Identifying, among crystals that contain scandium, a crystal with the required band gap

Calculations with VASP, using r2SCAN, are performed candidate by candidate in order to find which of 10 crystals that contain scandium has a band gap of 1.16 eV, within 0.10 eV. Structural relaxation had been carried out in advance with PBEsol. The table below gives the mean atomic mass of each candidate, which is known in advance.

| candidate | structure | mean atomic mass (u) |
|---|---|---|
| Y2ScInN4 | R-3m | 49 |
| Sc2O3 | R3m | 28 |
| BaSc2HfO6 | Pmc2_1 | 50 |
| Ca2ScMnBi4 | P-4m2 | 127 |
| ScAlCu2O4 | P-3m1 | 33 |
| ScInSeS2 | P2/m | 61 |
| YSc3Ga3In2N9 | P31m | 44 |
| Ba2Sc2As2C | P-6m2 | 75 |
| ScAlIn4N6 | P3m1 | 51 |
| LaScInN3 | I4mm | 57 |

Among crystals that contain scandium, a higher mean atomic mass has generally gone together with a smaller band gap in earlier results. The search makes use of this.

1. First in line is LaScInN3, with a calculated band gap of 0.46 eV.
2. This is too low, so a crystal with a lower mean atomic mass is taken next: YSc3Ga3In2N9, whose mean atomic mass is 44 u. It gives 2.29 eV.
3. A straight line through the last two results puts the target at a mean atomic mass of about 52 u. Of the remaining candidates, ScAlIn4N6 comes nearest (51 u), and it gives 1.08 eV.

The target of 1.16 eV is matched to within the tolerance, and the search among the crystals stops here.